**Finding a match for a specified surface energy among films with (111) faces**

We searched among 13 films with (111) faces for one with a surface energy of 0.92 J/m², within 0.07 J/m², calculating the surface energy with r2SCAN in VASP 6.6.1 for one candidate at a time. Values of the mean nearest-neighbour distance for all candidates are available from earlier calculations and are listed below.

```
candidate      crystal structure    film  mean nearest-neighbour distance (Å)
TaRu3(111)            Cu3Au type   8.9 Å                                 2.63
Cu3Pt(111)            Cu3Au type   8.5 Å                                 2.57
K2PtBr6(111)               Fm-3m   5.8 Å                                 2.69
Al3Cu(111)            Cu3Au type   6.7 Å                                 2.68
Ca2Si(111)          antifluorite  16.6 Å                                 3.10
Cs2SnBr6(111)              Fm-3m  18.7 Å                                 2.90
Cu3Au(111)            Cu3Au type   4.3 Å                                 2.57
CaCl2(111)              fluorite   3.8 Å                                 2.94
BaCl2(111)              fluorite   8.5 Å                                 3.15
TiAl3(111)            Cu3Au type   6.8 Å                                 2.74
Cu3Ag(111)            Cu3Au type   4.3 Å                                 2.53
Ni2Si(111)          antifluorite  12.1 Å                                 2.25
Ni3Ge(111)            Cu3Au type   4.1 Å                                 2.44
```

Among films with (111) faces, earlier results indicate that a larger mean nearest-neighbour distance is mostly accompanied by a lower surface energy. This relation was used to select the next candidate. The initial calculation, for Cs2SnBr6(111), gives 0.08 J/m². As the value lies below the target, the search continued with Cu3Pt(111), which has a smaller mean nearest-neighbour distance of 2.57 Å and gives 1.61 J/m². A straight line through the last two results puts the target at a mean nearest-neighbour distance of about 2.72 Å. Of those left, TiAl3(111) comes nearest (2.74 Å), and it gives 1.20 J/m². With the aim of reaching 0.92 J/m², the search was guided by a rule that, together with the values computed so far, narrows the mean nearest-neighbour distance of the wanted crystal to between 2.74 Å and 2.90 Å. Since no candidate left untried has a mean nearest-neighbour distance in this window, the search stops at this point. In three runs, the nearest value was 1.20 J/m², found for TiAl3(111).